# Choice of the biaxial strain in the (001) plane for a wanted density in Cr4AlCuS8 (F-43m)

The biaxial strain in the (001) plane is sought at which the density of Cr4AlCuS8 (F-43m) reaches 3.79 g/cm³, within 0.01 g/cm³. This is answered by calculations with PBE in Quantum ESPRESSO. No settings other than -1.5, -0.75, 0, +0.75 and +1.5 % can be used for the runs.

First, 0 % is tried. It gives 3.73 g/cm³. −0.75 % is chosen next. The reason is that the current value is too low and stretching a crystal usually lowers its density. The run at −0.75 % gives 3.76 g/cm³.

A straight line through the last two results points to about −1.50 %. The closest available setting, −1.5 %, gives 3.79 g/cm³. This is within the tolerance, and the search ends.